# The pressure that gives H4CN2O (P2_12_12) a chosen volume per atom

At which pressure does the volume per atom of H4CN2O (P2_12_12) come to 7.91 Å³, within 0.05 Å³? Calculations with rVV10 in the unnamed plane-wave code answer this. Only the settings 0, 0.5, 1 and 2 GPa are available for this search.

The search begins at 0 GPa, which yields 8.38 Å³. The current value is too high. It is known that pressure lowers the volume per atom. This points the search to 0.5 GPa, and the run there gives 7.99 Å³. The direction is right, the step too small. The next run, at 1 GPa, gives 7.76 Å³. Between the neighbouring settings 0.5 GPa and 1 GPa the result passes 7.91 Å³, yet neither setting reaches the tolerance. The search reports 0.5 GPa as the closest, with 7.99 Å³, and estimates from a straight line that the target lies at about 0.67 GPa.